In this exercise, we look for the biaxial strain in the (0001) plane at which Ga2O3 (R-3c) has a strain normal to the plane of 0.80 %, to within 0.10 %. The calculations use PET-OMat-S in UPET. In this exercise, calculations are limited to -2, -1, +1 and +2 %.

Our first run is at +1 %. The result is −0.73 %. The current value is too low. We know that a crystal that is stretched in a plane usually gets thinner across it. That points to −2 % as the next setting, and it gives 1.57 %. Fitting a straight line through the last two runs gives about −1.0 % for the target. The next run is therefore at −1 %, the nearest available setting, and gives 0.74 %. This lies within the tolerance of the target, so no further runs are needed.

All runs so far are summarised below, listed in the order in which they were made.

| strain (%) | normal strain (%) |
|---|---|
| 1 | −0.73 |
| −2 | 1.57 |
| −1 | 0.74 |